Among 10 films that contain cobalt, one with a net spin moment per atom of 1.0 μB, within 0.1 μB, was sought by calculating candidates in sequence with VASP and rev-vdW-DF2. The geometry of each crystal comes from a prior relaxation with PBEsol. I list below the density of states near the Fermi level of the candidates, as known from earlier calculations.

| candidate | crystal structure | film | DOS within 0.2 eV of the Fermi level (states/eV per atom) |
|---|---|---|---|
| Al2CoCu(110) | P4/mmm | 8.0 Å | 0.5 |
| V2MnCo(110) | P4/mmm | 8.1 Å | 0.9 |
| FeCoNi(11-20) | P3m1 | 6.2 Å | 1.2 |
| CoNi(001) | Fd-3m | 3.5 Å | 1.4 |
| AlCo(10-10) | R-3m | 6.2 Å | 1.0 |
| Co2Cu(001) | P2/m | 12.1 Å | 1.1 |
| FeCo2(11-20) | P-6m2 | 7.3 Å | 1.0 |
| Fe3CoNiPd(010) | Amm2 | 7.3 Å | 1.0 |
| HfCo(110) | CsCl type | 13.2 Å | 0.8 |
| Co3Ni2Pt(001) | – | 10 Å, Co at the surface | 1.3 |

In earlier results for films that contain cobalt, those with a higher density of states near the Fermi level mostly had a larger net spin moment per atom. I relied on this when choosing the next candidate.

A first calculation for HfCo(110) gave 0.1 μB. To bring the value up, I chose Co2Cu(001), whose density of states near the Fermi level is higher at 1.1 states/eV per atom. Its result was 1.1 μB. With this result inside the tolerance, this crystal is the one sought, found after two runs.